Picking one of the crystals of space group I-4m2 by its maximum zone-centre phonon frequency without LO shift

Which of 11 crystals of space group I-4m2 has a maximum zone-centre phonon frequency without LO shift of 410.7 cm⁻¹, within 30.0 cm⁻¹? To find out, I calculated the maximum zone-centre phonon frequency without LO shift for one candidate at a time. I used PBEsol in the unnamed plane-wave code. Earlier calculations provide the bulk modulus of all candidates. These values are listed below.

| candidate | bulk modulus (GPa) |
|---|---|
| Hf4CN2 | 229 |
| NbAl2Ru | 181 |
| PdPtGe | 182 |
| AlGa2In2P5 | 77 |
| LuTaSi2O8 | 222 |
| Al2CuAsSe2 | 73 |
| In5Sb2P3 | 55 |
| Mg2Zn2HgSe5 | 55 |
| MgZn2Hg2Te5 | 44 |
| LuScAs2O8 | 149 |
| GaIn2Bi3 | 38 |

Among crystals of space group I-4m2, a higher bulk modulus mostly goes with a higher maximum zone-centre phonon frequency without LO shift. This is known from earlier results. It helps us choose the next candidate. The search begins with LuTaSi2O8. Its maximum zone-centre phonon frequency without LO shift is 1048.0 cm⁻¹. The value lies above the target. A crystal with a lower bulk modulus is therefore next. This is In5Sb2P3, at 55 GPa. The result is 298.8 cm⁻¹. Following a linear estimate, the target should lie at a bulk modulus of about 80 GPa. No remaining crystal is closer to this than AlGa2In2P5, at 77 GPa. Its result is 431.4 cm⁻¹. The target of 410.7 cm⁻¹ is met within the tolerance. The search over crystals took three runs.